**Crystals that contain cadmium: selection by minimum direct gap**

Using r2SCAN in the unnamed code, the minimum direct gap is calculated for candidates from a set of 12 crystals that contain cadmium, one after another, until one reaches 1.843 eV within 0.070 eV.

The table below lists the formation energy of each candidate, taken from earlier calculations.

```json
[
  {"candidate": "Ga2CdSe4", "structure": "I-4", "formation energy (eV/atom)": -0.75},
  {"candidate": "CdSO3", "structure": "P2_1/m", "formation energy (eV/atom)": -1.31},
  {"candidate": "BeCd2Se3", "structure": "P3m1", "formation energy (eV/atom)": -0.71},
  {"candidate": "MgCd2Se2S", "structure": "I-4m2", "formation energy (eV/atom)": -1.01},
  {"candidate": "ZnCdSi2As4", "structure": "I-4", "formation energy (eV/atom)": -0.23},
  {"candidate": "MgCdSe2", "structure": "R3m", "formation energy (eV/atom)": -1.11},
  {"candidate": "HfCd2SnO6", "structure": "C2/m", "formation energy (eV/atom)": -2.19},
  {"candidate": "Mg2Zn2CdS5", "structure": "Imm2", "formation energy (eV/atom)": -1.22},
  {"candidate": "CdPbSe2", "structure": "R-3m", "formation energy (eV/atom)": -0.66},
  {"candidate": "Cd2Ge2AsP3", "structure": "C2", "formation energy (eV/atom)": -0.16},
  {"candidate": "ZnCd3Te4", "structure": "P3m1", "formation energy (eV/atom)": -0.55},
  {"candidate": "CaCdSn2P4", "structure": "I-4", "formation energy (eV/atom)": -0.35}
]
```

For crystals that contain cadmium, earlier results show a general trend: where the formation energy is higher, the minimum direct gap is mostly smaller. This trend guides the choice.

The calculation for Mg2Zn2CdS5, the first candidate, gives 2.657 eV. The result lies above the target, so the search turns to CdPbSe2, whose formation energy of -0.66 eV/atom is higher. Its calculated value is 0.978 eV. A straight line fitted to the previous two results reaches the target at a formation energy of about -0.95 eV/atom. Of those not yet calculated, MgCd2Se2S (-1.01 eV/atom) comes nearest and yields 1.849 eV. This is close enough to the target of 1.843 eV, and the search among the crystals ends here.